Finding the biaxial strain in the (001) plane that gives In6AsP5 (C222) a chosen band gap

The question was at which biaxial strain in the (001) plane the band gap of In6AsP5 (C222) reached 0.26 eV, within 0.01 eV. We answered it with PBEsol calculations in VASP 6.6.1. We could run the calculations at -2.4, -1.2, 0 and +1.2 % and at no other settings.

The first run was at 0 %. It gave 0.40 eV. This was too high. With one run only, the direction was unknown. A run at -1.2 % gave 0.41 eV. The last step went the wrong way. We crossed to the other side, to +1.2 %. It gave 0.26 eV. This lay within the tolerance of the target, so we stopped.